We look for the strain along [110] under uniaxial stress that brings the band gap of NaLaHfSnO6 (I-4) to 6.994 eV, within 0.007 eV, using PBE0@PBE calculations in GPAW 26.7.0. The geometries come from a prior relaxation with r2SCAN. Only the settings -1.6, -0.8, 0, +0.8 and +1.6 % are available for runs.

At -0.8 % the first run gives 7.008 eV. Since the value is too high and the direction is not yet known, the next run is at +0.8 %. It gives 6.910 eV. With the target between the results at -0.8 % and +0.8 %, the next setting is 0 %, giving 6.974 eV. Neither -0.8 % nor 0 %, which are neighbours, gives a result within the tolerance of the target, although 6.994 eV lies between their results. The best is -0.8 % at 7.008 eV. Interpolating linearly gives about -0.47 % for the target.